Which of these 8 crystals of space group P1 reaches a median optical transition energy of 5.6 eV, within 0.1 eV? We find out by running PBEsol in VASP on one candidate after another.

Earlier calculations give us the band gap of every candidate, listed below.

```json
[
  {"candidate": "Mg2AsP7", "band gap (eV)": 0.254},
  {"candidate": "Ga3InS6", "band gap (eV)": 1.778},
  {"candidate": "KNa3H4S4", "band gap (eV)": 3.003},
  {"candidate": "AlGa3Te2Se2S2", "band gap (eV)": 1.679},
  {"candidate": "K3NaH4S4", "band gap (eV)": 3.011},
  {"candidate": "AlCuS2", "band gap (eV)": 0.821},
  {"candidate": "Al3GaTe2Se2S2", "band gap (eV)": 1.771},
  {"candidate": "GaIn3S6", "band gap (eV)": 1.122}
]
```

We can use a trend from earlier results. For crystals of space group P1, the median optical transition energy is mostly higher where the band gap is larger.

The first candidate is K3NaH4S4, and its median optical transition energy comes out as 7.7 eV. The value is too high. Going to a smaller band gap, the next candidate is AlGa3Te2Se2S2 at 1.679 eV, giving 4.8 eV. A linear estimate from the last two results points to a band gap of roughly 2.046 eV. The closest remaining candidate is Ga3InS6, at 1.778 eV, which gives 5.6 eV. Close enough to 5.6 eV. This crystal is the one we were after.